### A target electronic permittivity among crystals of three elements

The aim of this search is to find which of 11 crystals of three elements has an electronic permittivity of 5.0, within 0.2. The electronic permittivity is calculated with PBEsol in VASP for one candidate at a time.

Earlier calculations provide the band gap of each candidate, and the table below summarises them.

```json
[
  {"candidate": "Ca2BrN (R-3m)", "band gap (eV)": 2.3},
  {"candidate": "Sc2Si2O7 (C2/m)", "band gap (eV)": 4.4},
  {"candidate": "Al2CS (P3m1)", "band gap (eV)": 1.6},
  {"candidate": "CsAgO (Cmcm)", "band gap (eV)": 1.4},
  {"candidate": "CsAu3O2 (P-3m1)", "band gap (eV)": 1.7},
  {"candidate": "HfSnO4 (Cmmm)", "band gap (eV)": 2.3},
  {"candidate": "Ag3PS3 (R3c)", "band gap (eV)": 1.0},
  {"candidate": "Sc2ZnO4 (spinel)", "band gap (eV)": 3.0},
  {"candidate": "CaCO3 (R-3c)", "band gap (eV)": 5.0},
  {"candidate": "K4BrCl3 (R-3m)", "band gap (eV)": 4.5},
  {"candidate": "Al3InN4 (P-43m)", "band gap (eV)": 2.5}
]
```

The choice was guided by a trend seen in earlier results for crystals of three elements, namely that a larger band gap mostly comes with a lower electronic permittivity.

The first candidate is Sc2ZnO4, and its electronic permittivity comes out as 4.6.

The value falls short of the target, and the search therefore moves to a smaller band gap. For Ca2BrN, with a band gap of 2.3 eV, the result is 5.1.

Since this lies within the tolerance, the crystal in question is the one sought, and the search stops after two runs.